Biaxial strain in the (100) plane required for a target density in ZrTiPb2O6 (Pmm2)

This entry documents a search for the biaxial strain in the (100) plane at which ZrTiPb2O6 (Pmm2) attains a density of 8.041 g/cm³ (tolerance 0.010 g/cm³), using PBEsol in Quantum ESPRESSO 7.5. The search is restricted to the computed settings, namely -1, -0.5, 0, +0.5 and +1 %.

A first calculation at 0 % gives 7.938 g/cm³. As stretching a crystal usually lowers its density, and the value obtained so far was too low, the search continued with −0.5 %. The result was 7.986 g/cm³. On a straight line through the last two results, the target lies at approximately −1.07 %. At −1 %, the closest available setting, the value is 8.037 g/cm³. The search therefore ends, having required three runs in total.